The exercise asked which of 12 vanadium-doped crystals that contain oxygen had a substitution energy of 5.0 eV, within 0.2 eV. The substitution energy was calculated with PBEsol in the unnamed plane-wave code, one candidate at a time. From earlier calculations, the distance to the site's neighbours was available for all candidates, as shown here.

| candidate | crystal structure | defect | mean distance to neighbours (Å) |
|---|---|---|---|
| NbBr2O | – | V-doped, sheet, cell of 32 atoms | 1.828 |
| Ta2O5 | Cmmm | V-doped, cell of 28 atoms | 1.919 |
| SrTiGeO5 | P2_1/c | V-doped, cell of 32 atoms | 1.752 |
| MgZnSi2O6 | R3 | V-doped, cell of 40 atoms | 1.911 |
| Nb2O5 | C2/c | V-doped, cell of 28 atoms | 1.921 |
| Zr3GeO8 | I-42m | V-doped, cell of 24 atoms | 2.106 |
| Ba2ZrTiO6 | Pmm2 | V-doped, cell of 40 atoms | 1.942 |
| K3NaSe2O8 | P-3m1 | V-doped, cell of 42 atoms | 1.707 |
| HfTi2WO8 | Pmm2 | V-doped, cell of 24 atoms | 1.926 |
| SrSnO3 | Imma | V-doped, cell of 30 atoms | 1.953 |
| Na2MoO4 | spinel | V-doped, cell of 56 atoms | 1.716 |
| WMoO6 | P4cc | V-doped, cell of 32 atoms | 1.823 |

Among vanadium-doped crystals that contain oxygen, earlier results showed that the substitution energy was mostly higher where the distance to the site's neighbours was larger. The search followed this trend.

A first run was made for V-doped Ba2ZrTiO6, giving 2.5 eV. Since the value was below the target, the search moved to a larger distance to the site's neighbours with V-doped Zr3GeO8, at 2.106 Å, which gave 4.9 eV. The result was within the tolerance of the target, which identified this crystal as the one sought.